We looked for the biaxial strain in the (100) plane that brings the mean nearest-neighbour distance of Si2SnO6 (C222) to 1.6518 Å, with a tolerance of 0.0010 Å, using rigid-ion Morse in LAMMPS. The runs were limited to -1.5, 0, +1.5 and +3 %, so no other settings were available to us.

We started at +1.5 % and got 1.6436 Å. Since stretching a crystal usually moves its atoms apart and our value was too low, it made sense to try +3 % next. That run gave 1.6514 Å. This is close enough to 1.6518 Å, and we are done after two runs.